The question is which of these 11 crystals of three elements has a maximum zone-centre phonon frequency without LO shift of 681.6 cm⁻¹, within 20.0 cm⁻¹. The maximum zone-centre phonon frequency without LO shift is calculated with PBEsol in the unnamed plane-wave code, one candidate at a time. The bulk modulus of each candidate is already known from earlier calculations:

| candidate | bulk modulus (GPa) |
|---|---|
| VMo3N4 (P-3m1) | 373.9 |
| Al7AsP6 (Cm) | 84.7 |
| Nb5C2N3 (P-6m2) | 315.2 |
| ZrTaN2 (Pmma) | 309.4 |
| InTlTe2 (I4/mcm) | 26.7 |
| AgSbSe (Pnma) | 44.9 |
| HfSnS4 (P2_1/m) | 61.5 |
| Sc3In2N5 (Immm) | 199.3 |
| YAlN2 (C2/m) | 141.5 |
| HfCuN2 (I4_1/amd) | 192.4 |
| Ag2AuPd (P-6m2) | 151.6 |

For crystals of three elements, earlier results link a higher bulk modulus to a higher maximum zone-centre phonon frequency without LO shift in most cases. This is used to pick the next candidate.

1. I started with Sc3In2N5 and got a maximum zone-centre phonon frequency without LO shift of 602.6 cm⁻¹.
2. The result is below the target, so I moved to a crystal with a higher bulk modulus, namely ZrTaN2 at 309.4 GPa. It gives 669.4 cm⁻¹.

With 669.4 cm⁻¹, ZrTaN2 meets the target, reached in two runs.